Sought is a crystal among 11 crystals of four elements whose formation energy is -2.3765 eV/atom (within 0.0900 eV/atom). Candidates are calculated one after the other with PBEsol, using VASP 6.6.1. For reference, mean nearest-neighbour distance is listed below for all candidates, taken from calculations made earlier.

```
candidate           mean nearest-neighbour distance (Å)
Re3MoTe4S4 (R3m)                                   2.49
V3Mn3SnPb (P-6m2)                                  2.52
Na2NbVO6 (Fm-3m)                                   2.04
Mg2CrWO8 (Amm2)                                    1.76
Sc2V2CuIr (P4/mmm)                                 2.70
Ca2TiPbO6 (I4/m)                                   2.06
AlGaIn4N6 (Pm)                                     2.03
ZrTi6TaSi8 (Pmm2)                                  2.61
Hf5TiC2N4 (P-3m1)                                  2.23
Li2CdSiO4 (C2/m)                                   1.90
NaZnCuTe2 (P-4m2)                                  2.72
```

Earlier results for crystals of four elements show that those with a larger mean nearest-neighbour distance mostly have a higher formation energy. This was used to guide the choice of candidates. First, Hf5TiC2N4 is tried, giving -1.6581 eV/atom. Too high a value is found, so the search moves to a smaller mean nearest-neighbour distance. For Na2NbVO6, with 2.04 Å, -2.4060 eV/atom is obtained. With -2.4060 eV/atom, Na2NbVO6 lies within the tolerance, and the search ends after two runs.